Looking for the biaxial strain in the (0001) plane that puts the band gap of WSe2 (P6_3/mmc) at 0.841 eV to within 0.005 eV, using PBE+D3(BJ) calculations in GPAW 26.7.0. The available settings are limited to 0, +1.5, +3 and +4.5 %, and the answer must be sought among these.

At 0 % the first run comes out at 0.854 eV.

Since the first run already used an extreme setting and its value was too high, the search can only move one way. +1.5 % is next and gives 0.841 eV. Close enough to 0.841 eV, so we're done.